Candidates: 15 crystals that contain gallium. The formation energy of each is calculated in turn with PBE in VASP 6.6.1 until one reaches -0.401 eV/atom within 0.060 eV/atom. Mean nearest-neighbour distance for each candidate, from earlier calculations:

```
candidate      structure  mean nearest-neighbour distance (Å)
GaIn3As3P            R3m                               2.5840
GaInAs2            P-4m2                               2.5540
BaNaGa2InP4        P-42m                               2.6221
Al2GaIn2N5           R3m                               1.9656
ScGaO3               R-3                               1.9913
Al3GaSb2AsP           Pm                               2.4936
Y2AlGaN4              Pm                               2.0160
Al2GaAs2P           Imm2                               2.4178
Ga3In3Sb5As           Cm                               2.6758
Ga2In3As2N3         Imm2                               2.2488
AlGaIn2P4             Pm                               2.4256
Al6GaBiAs6           R3m                               2.4989
YSc6GaN8            C2/m                               2.1998
MgMn6AlGa2As3      P-6m2                               2.5647
AlGa2Sb3            Imm2                               2.6906
```

Guide for crystals that contain gallium: a larger mean nearest-neighbour distance mostly means a higher formation energy, according to earlier results.

Candidate 1: Y2AlGaN4. Result: -1.085 eV/atom. To raise the value, a crystal with a larger mean nearest-neighbour distance is taken: YSc6GaN8, at 2.1998 Å. Its result is -1.600 eV/atom. Against the rule of thumb, YSc6GaN8 moved the result away from the target. The mean nearest-neighbour distance does not determine the outcome alone. The search goes on. To raise the value, a crystal with a larger mean nearest-neighbour distance is taken: BaNaGa2InP4, at 2.6221 Å. Its result is -0.175 eV/atom. By a linear estimate from the last two results, the target lies at a mean nearest-neighbour distance near 2.5551 Å. GaInAs2, at 2.5540 Å, is the closest remaining candidate and gives -0.275 eV/atom. From a straight line through the two latest results, the target corresponds to a mean nearest-neighbour distance of about 2.4682 Å. The next candidate is Al3GaSb2AsP, at 2.4936 Å, with a result of -0.286 eV/atom. The last value is too high. Moving to a smaller mean nearest-neighbour distance, the next candidate is AlGaIn2P4, with 2.4256 Å. It gives -0.352 eV/atom. This crystal satisfies the requirement, so no further candidates are checked. Total: six runs.